This search looked for a crystal among 15 crystals that contain tantalum whose minimum direct gap was 0.779 eV to within 0.100 eV. Each candidate was calculated separately with PBE in GPAW 26.7.0. Earlier calculations had already given formation energy for every candidate. These values are listed below.

| candidate | formation energy (eV/atom) |
|---|---|
| K2TaNbO6 (P4mm) | −2.5909 |
| LaTaSn2O6 (C2/m) | −2.2581 |
| MgHfTa2O8 (P2) | −2.9997 |
| LiTaS2 (P6_3/mmc) | −1.0710 |
| Ba2ScTaS6 (R-3) | −1.7021 |
| TaNbO5 (C2/m) | −2.7418 |
| ScTaSn2O6 (Pmm2) | −2.2856 |
| TaV2SbO10 (Pm) | −2.0800 |
| Ta2NbAsO10 (Pm) | −2.2303 |
| CaTa2O6 (Fm-3m) | −2.8944 |
| Rb3TaSe4 (I-42m) | −1.0728 |
| MgHfTa2O8 (C2) | −2.9284 |
| SrYTaZnO6 (F-43m) | −2.5725 |
| TaFeO4 (P2_1/c) | −2.1151 |
| ScTaO4 (P2/c) | −3.1774 |

Among crystals that contain tantalum, a higher formation energy had mostly gone with a smaller minimum direct gap in earlier results, and the choice was guided by this. The first candidate was ScTaO4, with a minimum direct gap of 4.029 eV. Being too high, the value called for a crystal with a higher formation energy. Rb3TaSe4, at −1.0728 eV/atom, was chosen and gave 2.331 eV. The value was too high. The search moved to a higher formation energy with LiTaS2 (−1.0710 eV/atom), which gave 0.746 eV. The tolerance was met with this crystal, and the search ended.